Among 9 crystals of space group P3m1, the search looks for a minimum optical phonon frequency of 97.5 cm⁻¹, within 3.0 cm⁻¹. Each candidate is calculated in turn with PET-OMat-S in UPET.

Candidates and their bulk modulus, known from earlier calculations:

| candidate | bulk modulus (GPa) |
|---|---|
| ZrHfTaN3 | 269.4 |
| Li3Cu5 | 70.7 |
| Ti2TaCo8Mo | 184.8 |
| MnCoNi2 | 145.8 |
| Ga3InAs2N2 | 73.4 |
| TaNbVC3 | 289.6 |
| MgHg5Te3Se3 | 36.3 |
| LiAlS2 | 41.1 |
| HfSi2C3 | 172.4 |

Guide for crystals of space group P3m1, from earlier results: a higher bulk modulus mostly comes with a higher minimum optical phonon frequency. The search starts with Ti2TaCo8Mo, which gives 41.9 cm⁻¹. Too low. Next comes TaNbVC3, with a higher bulk modulus of 289.6 GPa, giving 104.7 cm⁻¹. A straight line through the last two results puts the target at a bulk modulus of about 277.6 GPa. Of those left, ZrHfTaN3 comes nearest (269.4 GPa) and gives 99.1 cm⁻¹. That matches the target of 97.5 cm⁻¹, so this is the crystal sought. The search ends after three runs.